### Screening crystals of three elements for a target mean nearest-neighbour distance

This search looks among 13 crystals of three elements for one with a mean nearest-neighbour distance of 1.7526 Å, within 0.0400 Å. Candidates are calculated one by one with SevenNet-l3i5 in SevenNet 0.13.0. The following table lists the candidates with their mean atomic mass, known beforehand.

```
candidate  structure  mean atomic mass (u)
MnCoNi6         Amm2                 58.25
MgZn3Se4        P3m1                 67.04
VSbSe4          Imma                 81.43
CoPdSi2       Pmc2_1                 55.38
Al3Cu3Ag2      P-6m2                 60.92
Si14GeSn       P-4m2                 36.53
LaInCu2      Heusler                 95.21
La3ScO         Pm-3m                 95.54
HfZnO3           R32                 58.37
ZrSi3O8         C2/m                 25.29
MgZnTe2        P-31m                 86.22
FeCo3B2         Fmm2                 42.38
Al2BN3        P6_3mc                 17.80
```

For crystals of three elements, earlier results link the mean atomic mass and the mean nearest-neighbour distance. A higher mean atomic mass mostly means a larger mean nearest-neighbour distance. The choice of candidates follows this rule.

1. The first candidate is Si14GeSn. Its mean nearest-neighbour distance comes out at 2.3888 Å.
2. Since the value is too high, we move to a lower mean atomic mass. The candidate is Al2BN3 (17.80 u), which gives 1.7339 Å.

The result is close enough to the target of 1.7526 Å. This crystal is the answer, found after two runs.